Biaxial strain in the (0001) plane and the mean nearest-neighbour distance of Hf4SeS7 (P3m1)

At which biaxial strain in the (0001) plane does the mean nearest-neighbour distance of Hf4SeS7 (P3m1) reach 2.537 Å, within 0.001 Å? Calculations with PBE+D3(BJ) in VASP 6.6.1 answer this. Only the settings -2.25, -1.5, -0.75 and 0 % are available for runs.

The search begins at 0 %, with a result of 2.543 Å.

The current result is too high. Because stretching a crystal usually moves its atoms apart, the search turned to -0.75 %, which gave 2.537 Å.

This meets the target of 2.537 Å within the tolerance. The search ends after two runs.